## Finding the share of O replaced by Se that gives ZnO (P4_2/mnm) a set lattice parameter c

At which share of O replaced by Se would the lattice parameter c of ZnO (P4_2/mnm) come to 3.30 Å, within 0.04 Å? We answered this with SevenNet-l3i5 runs in SevenNet. The search was limited to the settings for which runs were possible, namely 0, 25, 50, 75 and 100 %.

The first run, at 25 %, gave 3.45 Å.

Too high, with no direction known from one run: the next run was at 75 % and gave 3.88 Å.

A straight line through the last two runs reached the target at about 8 %. The nearest available setting was 0 %, which gave 3.29 Å.

It was within the tolerance, so the search stopped there.

The table below lists all runs described above, in the order in which they were made.

| share replaced (%) | c (Å) |
|---|---|
| 25 | 3.45 |
| 75 | 3.88 |
| 0 | 3.29 |